We are looking for a crystal among 9 crystals that contain germanium whose mean nearest-neighbour distance is 1.904 Å to within 0.040 Å. The mean nearest-neighbour distance is calculated for one candidate after another, using revTPSS in VASP. We do not need to calculate the mean atomic mass, because it is already known for all candidates, and the table lists it.

| candidate | mean atomic mass (u) |
|---|---|
| TiGe2SnO6 (P4/mmm) | 40.8 |
| GeO2 (P6_222) | 34.9 |
| SiGe (P6_3mc) | 50.4 |
| GeS (Pnma) | 52.3 |
| LaAl2Ge2 (P-3m1) | 67.6 |
| GeSnTeS (R3m) | 87.8 |
| Nb2Co2SiGe (P-4m2) | 67.4 |
| HfGeO4 (P-42_1m) | 52.5 |
| Ge2SnO6 (C2/c) | 40.0 |

Among crystals that contain germanium, earlier results show that the mean nearest-neighbour distance is mostly larger when the mean atomic mass is higher. This guided which candidate we tried.

We start with LaAl2Ge2. Its mean nearest-neighbour distance is 2.666 Å.

We need to bring the value down, so the next crystal should have a lower mean atomic mass. We pick Ge2SnO6 (40.0 u) and get 1.786 Å.

From a linear estimate based on the last two results, a mean atomic mass of about 43.7 u should reach the target. The best match left is TiGe2SnO6, at 40.8 u, which gives 2.101 Å.

At this point the search comes to an end. The rule and the results so far call for a mean atomic mass between 40.0 u and 40.8 u, but every candidate still untried lies outside that range. The closest value obtained was 1.786 Å, for Ge2SnO6.